### Setting share of W replaced by Mo to obtain a target shear modulus for WO3 (P6/mmm)

The question was which share of W replaced by Mo gave WO3 (P6/mmm) a shear modulus of 111.6 GPa, within 0.7 GPa. It was answered with calculations using PBE in the unnamed code. Runs were possible only at the following settings: 0, 33.3, 66.7 and 100 %.

At 66.7 %, the first run gave 105.7 GPa. Being too low, the first result alone did not indicate which way to move. A second run at 33.3 % gave 109.9 GPa. The previous step moved in the right direction without reaching the target, so the search continued at 0 %, which gave 113.5 GPa. The workflow stopped without success. Neither 0 % nor 33.3 %, adjacent among the available settings, gave a result within the tolerance, although the target of 111.6 GPa lay between them. 33.3 % was the closer, giving 109.9 GPa. A linear estimate put the matching setting at about 18 %.